## Which of the crystals of four elements has the wanted band gap

Which of 13 crystals of four elements has a band gap of 1.06 eV, within 0.08 eV? The band gap is calculated for one candidate at a time with MS2 in GPAW 26.7.0.

The mean atomic mass of every candidate is already known. The table lists it.

| candidate | mean atomic mass (u) |
|---|---|
| Na2InAuP2 (P-4m2) | 70 |
| Al4Sb2AsP (I-42m) | 57 |
| MgGeSbAs (I2_12_12_1) | 73 |
| Sr2NiTeO6 (Immm) | 46 |
| SnPbTeSe (P4/mmm) | 133 |
| LaCeTa2Se2 (P4mm) | 133 |
| BaSrHf2O6 (Fm-3m) | 68 |
| AlGaIn2As4 (P-42m) | 78 |
| Zr3Ru2WSi3 (Amm2) | 83 |
| Li2YScS4 (C2/m) | 34 |
| LaCeTa2S2 (P4mm) | 118 |
| Al4SeC2S (I-4) | 30 |
| Ni2Pt2Si3Ge (Pm) | 83 |

Among crystals of four elements, a higher mean atomic mass has in earlier results mostly gone together with a smaller band gap. The search draws on this tendency.

For LaCeTa2S2, the first candidate, the calculation yields 0.00 eV.

This is too low, so a crystal with a lower mean atomic mass comes next. It is Zr3Ru2WSi3, with a mean atomic mass of 83 u, and it gives 0.00 eV.

Too low a result points to a crystal with a lower mean atomic mass. The choice is Al4Sb2AsP, with 57 u. It yields 1.09 eV.

This value is close enough to the target of 1.06 eV. The search among the crystals ends here.